Among 9 crystals that contain sulfur, one with a density of 4.5 g/cm³, within 0.2 g/cm³, was sought. The density was calculated for one candidate at a time with VASP at the PBE+D3(BJ) level. Known values of the mean atomic mass for the candidates are listed as follows.

| candidate | mean atomic mass (u) |
|---|---|
| In2Sb2Te3S3 (Cm) | 95.21 |
| W2Se3S (P2_1/m) | 106.11 |
| Nb2WMoS8 (Cm) | 60.17 |
| WMo3TeS7 (Pm) | 68.64 |
| WSeS (P-3m1) | 98.29 |
| NbW3Se4S4 (P3m1) | 90.71 |
| TiSnS4 (Cm) | 49.14 |
| NbW3SeS7 (Pm) | 78.98 |
| Mo4TeSe4S3 (Cm) | 76.96 |

Earlier results for crystals that contain sulfur show that those with a higher mean atomic mass mostly have a higher density. This is used to guide the choice of candidates.

NbW3Se4S4 was calculated first, yielding a density of 8.0 g/cm³.

A result above the target was obtained, so TiSnS4 was selected, having a lower mean atomic mass of 49.14 u. The calculation gave 3.9 g/cm³.

Drawing a straight line through the previous two results pointed to a mean atomic mass of about 55.22 u. Among those left, Nb2WMoS8 (60.17 u) was closest. Its result was 5.6 g/cm³.

The search was ended without a match. From the results obtained so far and the rule by which the search was guided, the mean atomic mass of the wanted crystal is expected to lie between 49.14 u and 60.17 u, but none of the untried candidates falls in that interval. The closest result was obtained for TiSnS4, with 3.9 g/cm³.